Finding the shear strain ε_xy at which BaZrO3 (cubic perovskite) reaches a given band gap

The band gap of BaZrO3 (cubic perovskite) depends on the shear strain ε_xy. We seek the setting that gives 3.07 eV, within 0.01 eV, using calculations with PBEsol in the unnamed code. Calculations are available only at the following settings: 0, +0.33, +0.67, +1, +1.33, +1.67 and +2 %.

At +0.67 %, the initial run gives 3.12 eV. Because the value is too high and its dependence on the setting is not yet known, a second run follows at +1 %. It gives 3.09 eV. From a linear estimate based on the last two runs, the target should be reached at about +1.22 %. The run at +1.33 %, the nearest possible setting, gives 3.06 eV. With 3.06 eV at +1.33 %, the target is met. The search required three runs.